The density of TaNbVN3 (P3m1) as a function of pressure

The question considered here is the pressure at which TaNbVN3 (P3m1) attains a density of 10.42 g/cm³, with a tolerance of 0.01 g/cm³. Calculations with PBEsol, carried out in VASP, are used to answer it. Calculations are available only at 0, 2, 4, 6 and 8 GPa.

At 0 GPa, the starting point, the calculation gives 10.36 g/cm³. Because pressure raises the density, a value that is too low points to 2 GPa as the next setting. This run gives 10.42 g/cm³. This satisfies the tolerance. The search therefore ends, having required two runs in total.